# Search for the thickness of a film with (11-20) faces at which MoC (WC type) reaches a set mean nearest-neighbour distance

Aim: the thickness of a film with (11-20) faces that brings the mean nearest-neighbour distance of MoC (WC type) to 2.076 Å, within 0.003 Å. Method: PBE in the unnamed code. I can run the calculations only at the following settings: 4.4, 5.8, 7.3 and 8.7 Å.

My first calculation is at 8.7 Å, with a result of 2.128 Å. I began at the extreme setting of the range. That result was above the target, which leaves only the settings on one side. With 7.3 Å I get 2.116 Å. The last change was correct in direction but insufficient. The run at 5.8 Å gives 2.091 Å. The direction was right, but the step too short. At 4.4 Å, further on, the result is 2.075 Å. This is close enough to 2.076 Å, so no further run is needed.